# Search among arsenic-doped crystals by change in volume per atom

Calculations with GFN1-xTB in tblite, done for one candidate at a time, are used to find which of 10 arsenic-doped crystals has a change in volume per atom of -2.82 %, within 0.10 %.

Known values of distance to the site's neighbours, from earlier calculations, are collected in the table below for all candidates.

```
candidate	crystal structure	defect	mean distance to neighbours (Å)
AlP	Imm2	As-doped, −1% biaxial strain in the (110) plane, cell of 32 atoms	2.44
BP	wurtzite	As-doped, cell of 36 atoms	2.03
Mo4Se5S3	P3m1	As-doped, cell of 36 atoms	2.62
TiMoS4	P-6m2	As-doped, cell of 24 atoms	2.63
Si3Ge10Sn3	Imm2	As-doped, cell of 32 atoms	2.55
TaMo3S8	P-6m2	As-doped, cell of 36 atoms	2.61
Ge7Sn	I-42m	As-doped, cell of 32 atoms	2.58
W2Mo2Se7S	Pm	As-doped, cell of 24 atoms	2.60
WMoSeS3	P3m1	As-doped, cell of 24 atoms	2.57
Si3Ge3C2	R3m	As-doped, cell of 32 atoms	2.44
```

Guiding the choice is a trend seen in earlier results for arsenic-doped crystals: a larger distance to the site's neighbours mostly goes with a smaller change in volume per atom.

1. The first candidate is As-doped Mo4Se5S3, with a change in volume per atom of -1.78 %.
2. This is too high, so a crystal with a larger distance to the site's neighbours comes next: As-doped TiMoS4, whose distance to the site's neighbours is 2.63 Å. It gives -2.81 %.

The target of -2.82 % is met within the tolerance by this crystal, and no further candidates are needed.